The question is at which biaxial strain in the (111) plane the minimum direct gap of Cs2AgBiBr6 (Fm-3m) reaches 2.130 eV, within 0.009 eV. We answer it with PBEsol calculations in FLEUR. The set of possible runs is limited to 0, +1, +2 and +3 %.

The first run, at 0 %, gives 2.224 eV. So the opening run was at the edge of the range, and it gave too high a value. There is no room to go further out, which means every remaining candidate is on one side. We take +1 % next and get 2.186 eV.

We moved in the right direction but fell short, so the next run is further on, at +2 %, giving 2.147 eV. That went the right way without reaching the target. Going further, to +3 %, gives 2.104 eV. Neither +2 % nor +3 % gives a result within the tolerance of the goal, even though 2.130 eV lies between them and they are neighbours. The closer one is +2 %, which gives 2.147 eV. Interpolating linearly between the two results, we would expect to reach the target at about +2.4 %.